### Search for the strain along [1-100] under uniaxial stress that yields a target transverse strain in SiC (P6_3mc)

A target transverse strain of 0.12 % for SiC (P6_3mc), within 0.02 %, is approached by varying the strain along [1-100] under uniaxial stress, with each run computed using PBE in the unnamed plane-wave code. The accessible settings were limited to -1.6, -0.8, +0.8 and +1.6 %, and no intermediate values were considered.

An initial run at -1.6 % yields 0.24 %. +0.8 % was tried next, because the value so far was too high and a crystal that is stretched in one direction usually shrinks across it. It gave -0.11 %. From a straight line through the two most recent results, the target is expected at about -0.78 %. At -0.8 %, the nearest available setting, 0.12 % is obtained. This result is within the tolerance, so the search was concluded.